For HfSnO4 (Cmmm), the biaxial strain in the (100) plane is sought at which the electronic permittivity equals 4.574 to within 0.007. Each run uses PBE in VASP. The available settings are limited to -0.8, 0, +0.8 and +1.6 %.

At 0 %, the first run yields 4.527. Being below the target, this result alone does not show which way to move. A run at +1.6 % gives 4.622. A straight line through the two latest runs meets the target at roughly +0.79 %. The next run is therefore at +0.8 %, the nearest available setting, giving 4.573. The target value 4.574 is reached within the tolerance, which ends the search.